**Finding a crystal with a given minimum direct gap among crystals that contain strontium**

The goal is a minimum direct gap of 1.53 eV, within 0.06 eV, among 10 crystals that contain strontium. Each candidate is calculated in turn, using PBE+D3(BJ) in CP2K. Before these calculations, the crystal structures were relaxed with PBE. The candidates and their known mean atomic masses are as follows.

| candidate | structure | mean atomic mass (u) |
|---|---|---|
| Sr2NF | R-3m | 52 |
| SrS | rock salt | 60 |
| SrMg2Sb2 | P-3m1 | 76 |
| SrMg2P2 | P-3m1 | 40 |
| Sr3SiSe | P3m1 | 74 |
| SrSn2PbO6 | Amm2 | 63 |
| SrMg2As2 | P-3m1 | 57 |
| SrSnO3 | P4/mbm | 51 |
| Sr2GaAgO4 | P4/mmm | 52 |
| SrMg2Bi2 | P-3m1 | 111 |

Among crystals that contain strontium, a higher mean atomic mass has mostly gone with a smaller minimum direct gap in earlier results, and the search uses this as a guide.

The first candidate is SrSnO3, with a minimum direct gap of 1.76 eV. Above target, so we choose a higher mean atomic mass. SrS (60 u) gives 3.35 eV. Against expectation, SrS took the value away from the target. Clearly more than mean atomic mass matters here, and the search goes on. With the result too high, we turn to SrMg2Bi2, which has a higher mean atomic mass (111 u). Result: 0.55 eV. With the result too low, we turn to SrMg2Sb2, which has a lower mean atomic mass (76 u). Result: 1.50 eV. Here the search ends, since this is the crystal that was looked for.